The share of O replaced by N is varied until the lattice parameter b of SiGe3O8 (P2/m) lies within 0.001 Å of 2.872 Å. The lattice parameter b is obtained with PBE in Quantum ESPRESSO 7.5. Only the settings 0, 3.12, 6.25 and 12.5 % are available for calculation.

At 6.25 %, the first run yields 2.860 Å. The result is below the target. A second run at 0 % is needed to find the direction. It gives 2.853 Å. This step went the wrong way. At 12.5 %, on the opposite side, the result is 2.872 Å. The target is met within the tolerance. The search ends with this run.

All runs described above are collected in the following table in chronological order.

| share replaced (%) | b (Å) |
|---|---|
| 6.25 | 2.860 |
| 0 | 2.853 |
| 12.5 | 2.872 |